Screening effective hole masses of crystals that contain phosphorus

Which of 14 crystals that contain phosphorus has an effective hole mass of 1.58 mₑ, within 0.06 mₑ? Candidates are calculated one at a time with r2SCAN in VASP. The table below collects the minimum direct gap of each candidate, known from previous calculations.

| candidate | minimum direct gap (eV) |
|---|---|
| AlGa2As2P (I-4m2) | 1.8 |
| Al2InAsP2 (I-4m2) | 2.1 |
| Al2BAsP2 (P3m1) | 0.9 |
| AlInSbP (P3m1) | 0.4 |
| In2BP3 (I-4m2) | 0.6 |
| GaB2As2P (P3m1) | 1.6 |
| Ba3AsPO8 (R3m) | 5.4 |
| RbMg4As2P (P4/mmm) | 1.8 |
| B2PN (Pmc2_1) | 1.2 |
| ZrP2S6 (Fdd2) | 2.4 |
| GaIn2As2P (I-4m2) | 0.5 |
| ZnSnP2 (I-42d) | 1.3 |
| Al2InBP4 (Cm) | 0.7 |
| Al5In3P8 (P3m1) | 1.8 |

Within crystals that contain phosphorus, earlier results mostly pair a larger minimum direct gap with a larger effective hole mass. The selection follows this.

1. For ZnSnP2, the first candidate, the calculated effective hole mass is 0.18 mₑ.
2. The result lies below the target, so the search moves to a larger minimum direct gap. ZrP2S6, at 2.4 eV, gives 1.59 mₑ.

This is the crystal we were looking for, so the search stops here.